**Finding the biaxial strain in the (001) plane that gives MnAlCo2 (Heusler) a chosen in-plane stress**

This record follows a search for the biaxial strain in the (001) plane that brings the in-plane stress of MnAlCo2 (Heusler) to -2.50 GPa, within 0.40 GPa. All runs used PET-OMat-S in UPET. Calculations are available only at the following settings: -1.5, -0.75, +0.75 and +1.5 %.

The search begins with a run at -1.5 %. The result is -4.39 GPa. At this point the result is too low. It is known that more stretching needs more tensile stress. The search therefore continues with +0.75 %, and the value becomes 2.20 GPa. A straight line through the two latest points meets the target at roughly -0.85 %, so the next run is at the nearest available setting, -0.75 %. It yields -2.23 GPa. Since this is within the tolerance, the search is complete.